### Strain along [001] under uniaxial stress required for a target density in CoCu2Ag (Pmm2)

The aim is to find the strain along [001] under uniaxial stress at which CoCu2Ag (Pmm2) has a density of 9.64 g/cm³, to within 0.01 g/cm³. Calculations were performed with PBEsol using VASP. The search is restricted to the computed settings, namely -1.6, -0.8, 0, +0.8 and +1.6 %.

Starting at 0 %, the value obtained is 9.70 g/cm³.

As stretching a crystal usually lowers its density, and the value obtained so far was too high, the search continued with +0.8 %. The result was 9.67 g/cm³.

A linear estimate from the last two results places the target near +1.60 %. The closest setting, +1.6 %, gives 9.64 g/cm³.

With this result the target of 9.64 g/cm³ is met within the tolerance, and the search ends.